The maximum zone-centre vibration frequency of CuI (zinc blende) as a function of share of Cu replaced by Ag: search for the target value

For CuI (zinc blende), the share of Cu replaced by Ag giving a maximum zone-centre vibration frequency of 155.2 cm⁻¹ within 2.0 cm⁻¹ is located with PBEsol calculations in VASP. The settings available for runs are limited to 0, 25, 50, 75 and 100 %.

The first run, at 75 %, gives 139.4 cm⁻¹. This is too low, and the direction is not yet known, so a second run is made at 100 %. It gives 122.2 cm⁻¹. A straight line through the last two runs reaches the target at about 52 %. The nearest available setting is 50 %, which gives 144.0 cm⁻¹. The linear estimate based on the last two runs is 24 %. Taking the nearest available setting, 25 %, yields 151.0 cm⁻¹. A linear estimate from the last two runs puts the target near 10 %. At 0 %, the closest setting available, 155.5 cm⁻¹ is obtained. This is within the tolerance, and the search ends.